**Biaxial strain in the (0001) plane as a control on the density of ZnCO3 (R-3c)**

Calculations with PBEsol in CP2K are used to determine the biaxial strain in the (0001) plane at which ZnCO3 (R-3c) has a density of 4.44 g/cm³, to within 0.01 g/cm³. Calculations are available only at the following settings: -0.8, 0, +0.8 and +1.6 %.

The search opens with a run at +0.8 %, which gives 4.38 g/cm³. The current value is too low, and the physics offers a clear guide here: stretching a crystal usually lowers its density. Following this, the search turns to -0.8 %, where the value is 4.44 g/cm³. That result is close enough to the target, so no further runs are needed. In total the search took two runs.